# Setting the biaxial strain in the (0001) plane to reach a chosen density in CaSi2 (R-3m)

The aim is to find the biaxial strain in the (0001) plane that gives CaSi2 (R-3m) a density of 2.393 g/cm³, to within 0.009 g/cm³. We run calculations with PBEsol in the unnamed code to find it. The runs are limited to -2.4, -1.2, 0, +1.2 and +2.4 %.

We start at 0 %. The result is 2.435 g/cm³.
The value so far is too high. We know that stretching a crystal usually lowers its density. So the next run used +2.4 %. It gave 2.344 g/cm³.
From the last two runs, a straight line puts the target near +1.1 %. We use +1.2 %, which is nearest. This gives 2.389 g/cm³.
That is close enough to the target of 2.393 g/cm³. The search stops here.

Table of all runs, in the order they were carried out:

| strain (%) | density (g/cm³) |
|---|---|
| 0 | 2.435 |
| 2.4 | 2.344 |
| 1.2 | 2.389 |